This example shows how to search for the biaxial strain in the (0001) plane that brings the density of ZnTe (wurtzite) to 5.221 g/cm³, within 0.009 g/cm³. Each run is a PBE calculation in SIESTA 5.4.2. Each calculation has to use one of the settings listed here: 0, +0.8, +1.6 and +2.4 %.

At 0 %, the first run comes out at 5.276 g/cm³. So far the value is too high. Since stretching a crystal usually lowers its density, the next setting to try is +1.6 %, which gives 5.158 g/cm³. If we draw a straight line through the last two results, it meets the target at roughly +0.75 %. We therefore run at +0.8 %, the closest available setting, and get 5.217 g/cm³. That falls within the tolerance, and the search is complete.